### Sn5Se4S (R-3m): biaxial strain in the (0001) plane required for a given volume per atom

For Sn5Se4S (R-3m), which biaxial strain in the (0001) plane gives a volume per atom of 25.896 Å³ within 0.020 Å³? Calculations with PET-OMAD-S in UPET 0.3.1 decide. The admissible settings are -1, -0.5, 0, +0.5 and +1 %, and no others.

Run 1 (0 %): 25.740 Å³. Result so far: too low. Known relation: stretching a crystal usually gives it more volume. Next setting accordingly: +0.5 %. Value: 25.816 Å³. The linear estimate is about +1.03 %, and the nearest setting available is +1 %. It gives 25.892 Å³. This is within the tolerance, and the search ends.